# Searching crystals of space group P2 for a target formation energy

Search over 14 crystals of space group P2 for a formation energy of -2.432 eV/atom within 0.100 eV/atom. Method: MACE-MPA-0 in MACE 0.3.16, one candidate per run.

Each candidate's mean nearest-neighbour distance, taken from earlier calculations, is listed below.

| candidate | mean nearest-neighbour distance (Å) |
|---|---|
| ZrHf2TiO8 | 2.0237 |
| ZrHfCo3NiSi4 | 2.3698 |
| HfTaNbSi6 | 2.5965 |
| Li2ZnGe2O6 | 1.8146 |
| Ti2Al5Ni | 2.6890 |
| Si2GeSn3O12 | 1.7511 |
| Co4NiCu3 | 2.4724 |
| Zr2TiSi3O12 | 1.7014 |
| HfSiO4 | 1.7170 |
| GeSnBi2Sb2S8 | 2.6148 |
| Zr2TiTaSi8 | 2.5819 |
| TiSiGeO6 | 1.6892 |
| HfSiGeSnO8 | 1.7974 |
| Li2ZnSi2O6 | 1.7296 |

Guide: for crystals of space group P2, earlier results show a higher formation energy mostly where the mean nearest-neighbour distance is larger.

For ZrHfCo3NiSi4, tried first, the formation energy comes out at -0.785 eV/atom. Too high, hence Li2ZnGe2O6, with mean nearest-neighbour distance 1.8146 Å, which is smaller. It gives -1.889 eV/atom. Too high. Next is TiSiGeO6, whose mean nearest-neighbour distance is smaller (1.6892 Å). Result: -2.626 eV/atom. A straight line through the last two results puts the target at a mean nearest-neighbour distance of about 1.7222 Å. Nearest among those left is HfSiO4 (1.7170 Å), which gives -3.205 eV/atom. Against the rule of thumb, HfSiO4 lands further from the target. Mean nearest-neighbour distance alone does not decide, and the search goes on. Since the value lies below the target, we move to a larger mean nearest-neighbour distance and take HfSiGeSnO8, at 1.7974 Å. It yields -2.477 eV/atom. So this crystal is the one sought.